The aim here is to find at which pressure the minimum direct gap of HfSn3F10 (Pmmm) comes to 2.341 eV, within 0.006 eV. I answer this with PBE calculations in GPAW 26.7.0. Calculations can be carried out only at the following settings: 0, 3, 6, 9 and 12 GPa.

My first run used 9 GPa and gave a value of 2.284 eV.
With the result below the target and no direction yet known, I tried 3 GPa next, which gave 2.344 eV.
With this value inside the tolerance, I stopped the search after two runs in total.